For Ti4H5 (P-42m), we want the biaxial strain in the (001) plane at which its density equals 3.94 g/cm³ within 0.01 g/cm³. Runs with PBE in VASP settle this. Calculations were possible only at -3, -1.5, 0, +1.5 and +3 %.

Our first run is at 0 %, and it comes out at 3.99 g/cm³. The value so far is too high. Since stretching a crystal usually lowers its density, the next setting should lie on the side that corrects this, so we try +3 %, which gives 3.90 g/cm³. From the last two runs, a linear estimate gives about +1.7 %. We take the nearest available setting, +1.5 %, and obtain 3.94 g/cm³. This run, at +1.5 %, gives 3.94 g/cm³ and meets the target, so we stop after three runs.